Setting share of Si replaced by Sn so that Si3GeO8 (P2/m) has the wanted lattice parameter c

Question: at which share of Si replaced by Sn does the lattice parameter c of Si3GeO8 (P2/m) reach 9.05 Å, within 0.04 Å? Answered with rigid-ion Morse calculations in LAMMPS 22 Jul 2025. Calculations can be done at 0, 33.3, 66.7 and 100 % only.

First run at 33.3 %: 8.83 Å. Too low. One run does not show which way to go, so a second run is made at 66.7 %: 9.07 Å.

That is near enough to 9.05 Å, so the search ends after two runs. Exactly 9.05 Å corresponds to about 63.9 %, by interpolation.